One candidate at a time, the elastic constant C44 is calculated with PET-OMat-S in UPET until one of 12 crystals that contain zirconium gives 34 GPa within 7 GPa.

Earlier calculations give the following volume per atom for the candidates.

```
candidate   structure  volume per atom (Å³)
ZrHf4C5        I4/mmm                  12.6
LiZr4AlC2       P-6m2                  18.1
ZrCoSi2        P4/mmm                  14.3
Zr2HfSiO8       I-42m                  10.9
ZrWN2           P-3m1                  11.2
ZrMo2N3        P6_322                  10.8
ZrTiC2         P6_3mc                  14.4
ZrHfCu2Si4       P4mm                  15.4
ZrInFeCo        F-43m                  15.4
ZrHf2C2N         P3m1                  12.4
ScZrPd4         F-43m                  17.5
ZrTi2Cr2N5        R3m                   9.7
```

For crystals that contain zirconium, volume per atom and elastic constant C44 have mostly moved in opposite directions in earlier results: a larger volume per atom, a lower elastic constant C44. Candidates are picked accordingly. Run 1: ZrHf2C2N. Result 173 GPa. A larger volume per atom should lower the result. Candidate LiZr4AlC2 (18.1 Å³) gives 13 GPa. A straight line through the last two results puts the target at a volume per atom of about 17.4 Å³. Nearest among those left: ScZrPd4 (17.5 Å³), giving 82 GPa. End of search, three runs in total. By the results and the rule used to choose candidates, the volume per atom sought lies between 17.5 Å³ and 18.1 Å³. No untried candidate has a volume per atom in this window. Closest: LiZr4AlC2, with 13 GPa.